Using SevenNet-l3i5+D3(BJ) in SevenNet, we look for the strain along [001] under uniaxial stress at which the minimum optical phonon frequency of LiGaO2 (P4/mmm) comes to 120.42 cm⁻¹, with a tolerance of 4.00 cm⁻¹. For this question, the available settings are -1.6, -0.8, 0, +0.8 and +1.6 %, and we cannot compute any values in between.

The search starts at 0 %, where the result is 102.50 cm⁻¹.

The value lies below the target. Since a single run does not tell us the direction, we try +1.6 % next and obtain 130.53 cm⁻¹.

From a linear estimate based on the last two runs, we expect the target near +1.02 %. We run at +0.8 %, the closest available setting, and obtain 117.93 cm⁻¹.

This meets the target of 120.42 cm⁻¹ within the tolerance, and the search finishes after three runs.